The question here is at which pressure the lattice parameter b of AlGa6SbAs6 (Cm) reaches 4.063 Å, within 0.004 Å. We answer it with PBEsol calculations in GPAW. The available settings are limited to 0, 1, 2 and 4 GPa.

We start at 0 GPa and get 4.071 Å.

Our current value is too high, and pressure usually shortens the lattice parameters. The search therefore moves to 1 GPa, which gives 4.052 Å. Neither 0 GPa nor 1 GPa, which are neighbours among the settings, gives a result within the tolerance, although the target of 4.063 Å lies between their results. The closest is 0 GPa, with 4.071 Å. A straight line between the two points reaches the target at about 0.4 GPa.